Calculations with r2SCAN in VASP are used to find the share of Ge replaced by As that brings the lattice parameter a of Ge (diamond) to 5.7065 Å, within 0.0030 Å. Calculations can be done at 0, 3.12, 6.25 and 12.5 % and at no other setting.

At 0 %, the first run gives 5.6746 Å.

A value that is too low at the outermost setting leaves a single direction open. The search therefore continues with 3.12 % and obtains 5.6925 Å.

A linear estimate from the last two runs puts the target at about 5.6 %. The nearest available setting, 6.25 %, gives 5.7048 Å.

The result lies close enough to 5.7065 Å, so the search stops after three runs.